# A screen of crystals that contain oxygen by maximum zone-centre phonon frequency without LO shift

Among 15 crystals that contain oxygen, the search looks for one with a maximum zone-centre phonon frequency without LO shift of 779.4 cm⁻¹ (within 9.0 cm⁻¹). Each candidate is calculated separately with MACE-MPA-0 in MACE 0.3.16.

Listed below is the mean nearest-neighbour distance for each candidate, known from calculations carried out earlier.

| candidate | structure | mean nearest-neighbour distance (Å) |
|---|---|---|
| InAgSO | P3m1 | 2.35 |
| Ba3ZrSn2O9 | P4/mmm | 2.27 |
| CaHfAl2O6 | R32 | 1.95 |
| CaNbO3 | cubic perovskite | 2.19 |
| La2VZnO6 | P4/mmm | 2.08 |
| Sr2ZrHfO6 | I4/m | 2.20 |
| Hf2TiMoO8 | Pm | 2.02 |
| Ti2TaNbO8 | Pnc2 | 2.01 |
| KZn4AsO3 | P-6m2 | 2.13 |
| ZrTiCd2O6 | P4/mmm | 2.12 |
| Li2NbBiO6 | R-3 | 2.02 |
| NbGeAsO6 | P312 | 1.95 |
| Mg4CdO5 | R-3m | 2.16 |
| Y3Ta2Al3O14 | C2 | 1.87 |
| La4CoPdO8 | C2/m | 2.15 |

Within crystals that contain oxygen, previous results show an opposite trend between the two properties: as the mean nearest-neighbour distance increases, the maximum zone-centre phonon frequency without LO shift mostly decreases. The next candidate is chosen with this in mind.

The first candidate is Ba3ZrSn2O9, and its maximum zone-centre phonon frequency without LO shift comes out as 656.7 cm⁻¹. To bring the result up, the search picks a crystal with a smaller mean nearest-neighbour distance: KZn4AsO3 (2.13 Å). It gives 543.7 cm⁻¹. Contrary to the rule of thumb, KZn4AsO3 moved the result away from the target. The mean nearest-neighbour distance alone does not decide the outcome, and the search goes on. To bring the result up, the search picks a crystal with a smaller mean nearest-neighbour distance: Y3Ta2Al3O14 (1.87 Å). It gives 869.5 cm⁻¹. The last result is too high, so a crystal with a larger mean nearest-neighbour distance is next: CaHfAl2O6, whose mean nearest-neighbour distance is 1.95 Å. It gives 776.8 cm⁻¹. This crystal fits the search, and no further candidates are needed.